**Adjustment of the volume per atom of CuInS2 (chalcopyrite) through the biaxial strain in the plane normal to [001]**

The aim is to identify the biaxial strain in the plane normal to [001] for which the volume per atom of CuInS2 (chalcopyrite) equals 22.03 Å³ to within 0.02 Å³. This is addressed by calculations with the unnamed plane-wave code at the PBE level. Only the settings -3.59, -0.25, 0, +0.72, +0.99, +1.27 and +4.73 % could be sampled in the runs.

Starting at 0 %, the calculation yields 21.84 Å³.

Because stretching a crystal usually gives it more volume, and the current value is too low, the search was moved to +1.27 %. There, 22.03 Å³ was obtained. The result therefore agrees with the target of 22.03 Å³ within the tolerance, so no further runs were made. In total, two runs were required.